Our task is to find, among 16 crystals that contain strontium, a crystal whose volume per atom is 27.89 Å³, within 0.80 Å³. Each candidate is calculated in turn with PBE, using VASP. We start from the mean atomic mass of the candidates, known in advance and given in the following table.

| candidate | mean atomic mass (u) |
|---|---|
| SrSnSe3 (Pnma) | 89 |
| SrCaMoO4 (I4mm) | 41 |
| Ba6Sr6Pb4S3O (Fmm2) | 115 |
| SrZrO3 (Pnma) | 45 |
| Sr2ScTaO6 (Pmm2) | 50 |
| SrSiN2 (P4/nmm) | 36 |
| SrLaAgTeO6 (F-43m) | 56 |
| SrHCl (P4/nmm) | 41 |
| BaSrIn4As4 (P-3m1) | 98 |
| Sr3SnO (Pm-3m) | 80 |
| SrSi2 (CdI2 type) | 48 |
| Ba2SrHf3O9 (Cmmm) | 69 |
| SrSbBr (Fmmm) | 96 |
| Sr2Ni4Cu2P5 (I4/mmm) | 53 |
| Sr2OsS2O2 (Imm2) | 66 |
| SrIr2 (cubic Laves) | 157 |

To choose the next candidate, we use a trend seen in earlier results for crystals that contain strontium: where the mean atomic mass is higher, the volume per atom is mostly larger as well.

1. We begin with SrZrO3, for which the calculation gives 14.17 Å³.
2. Too low, then, and so the next candidate should have a higher mean atomic mass. We take BaSrIn4As4 (98 u) and find 30.39 Å³.
3. Joining the last two results by a straight line, we expect the target at a mean atomic mass near 90 u. The closest remaining candidate is SrSnSe3 (89 u), which gives 28.37 Å³.

The search is finished, since this crystal comes close enough to 27.89 Å³. It took three runs.